This search looks for a maximum zone-centre phonon frequency without LO shift of 271.6 cm⁻¹, within 20.0 cm⁻¹, among 8 crystals that contain copper. Each candidate is calculated in turn, using PBE in VASP.

Candidates and their known mean atomic mass:

```
candidate   structure  mean atomic mass (u)
CuAgS            Cmcm                    68
LiCuHBr           R3m                    38
ScInCu2O4       P-3m1                    44
CuRh             Pmma                    83
Cs2CuAsBr6      Fm-3m                    88
CuAg2Sn          Pmmn                    99
EuCu        CsCl type                   108
Cu2O            Pn-3m                    48
```

The choice follows a trend seen in earlier results for crystals that contain copper. When the mean atomic mass is higher, the maximum zone-centre phonon frequency without LO shift is mostly lower.

First we calculate EuCu. The maximum zone-centre phonon frequency without LO shift is 119.4 cm⁻¹.

This falls short. The next candidate, Cs2CuAsBr6, has a lower mean atomic mass of 88 u. Its result is 151.4 cm⁻¹.

Below the target, so we move to a lower mean atomic mass. CuAgS has 68 u and gives 304.4 cm⁻¹.

The result is above the target. Next is CuRh, whose mean atomic mass is higher, at 83 u. It gives 240.6 cm⁻¹.

After four runs, the search stopped without a hit. The expected range for the mean atomic mass is 68 u to 83 u. This follows from the results and the rule used to pick candidates. No untried candidate is inside this range. The best result was 240.6 cm⁻¹, for CuRh.